The aim is a density of states near the Fermi level of 0.137 states/eV per atom, within 0.030 states/eV per atom, among 12 films with (001) faces. Each candidate gets its own r2SCAN calculation in GPAW. Mean nearest-neighbour distances for each candidate, from earlier calculations:

```
candidate,crystal structure,film,mean nearest-neighbour distance (Å)
Pd4Se(001),P-42_1c,11.3 Å,2.461
HfTa2Ge6(001),C222,13.7 Å,2.667
PbSb2(001),–,"7 Å, Sb at the surface",3.406
Ge(001),Pm-3m,13.5 Å,2.636
Cu(001),fcc,9.1 Å,2.508
GeC(001),rock salt,6.5 Å,2.142
PbBi2(001),–,"7 Å, Bi at the surface",3.488
Mo(001),bcc,11.0 Å,2.669
TiC(001),rock salt,12.9 Å,2.128
La(001),fcc,5.1 Å,3.631
TiCu2(001),Cmcm,4.4 Å,2.516
Al(001),fcc,12.0 Å,2.815
```

Previous data on films with (001) faces link a larger mean nearest-neighbour distance to a higher density of states near the Fermi level in most cases, and that steers which candidate comes next.

Starting with Al(001), the result is 0.394 states/eV per atom. With the value too high, Ge(001) comes next for its smaller mean nearest-neighbour distance of 2.636 Å, and it gives 0.564 states/eV per atom. Moving on, since the result for Ge(001) went away from the target and does not fit the tendency. The mean nearest-neighbour distance does not settle everything. With the value too high, GeC(001) comes next for its smaller mean nearest-neighbour distance of 2.142 Å, and it gives 0.421 states/eV per atom. Above target, so the next pick is TiC(001), whose mean nearest-neighbour distance, 2.128 Å, is smaller. Result: 0.120 states/eV per atom. That matches the target within tolerance, and the search ends with this crystal.